Of 11 films with (110) faces, I want the one whose electron affinity is 1.44 eV, within 0.20 eV. Calculations with LDA in GPAW 26.7.0 are done for one candidate at a time.

For each candidate, the table below lists the band gap from earlier calculations.

| candidate | crystal structure | film | band gap (eV) |
|---|---|---|---|
| RbBr(110) | CsCl type | 22.4 Å | 3.7 |
| KNaH2(110) | P4/mmm | 10.3 Å | 2.5 |
| RbKCl2(110) | P4/mmm | 6.3 Å | 4.8 |
| Si2N2O(110) | Cmc2_1 | 9.3 Å | 3.6 |
| ZrSnS4(110) | Imma | 10.2 Å | 1.1 |
| GaP(110) | zinc blende | 7.7 Å | 1.1 |
| BP(110) | – | 8 Å, P at the surface | 0.4 |
| AgInTe2(110) | I-42d | 6.7 Å | 0.7 |
| KNa2AgH4(110) | – | 10 Å, Ag at the surface | 1.0 |
| KNa2TlH4(110) | – | 10 Å, Tl at the surface | 1.4 |
| MgO(110) | zinc blende | 8.0 Å | 2.9 |

Among films with (110) faces, the band gap and the electron affinity have mostly moved in opposite directions in earlier results: where the band gap is larger, the electron affinity is usually smaller. The search uses this as a guide. The calculation for KNa2AgH4(110), the first candidate, gives 3.35 eV. The result is above the target. I turn to a crystal with a larger band gap, MgO(110) (2.9 eV), which gives 2.90 eV. Since the value is too high, a larger band gap is needed. RbKCl2(110) has 4.8 eV and gives 1.43 eV. That matches the target of 1.44 eV, and the search stops after three runs.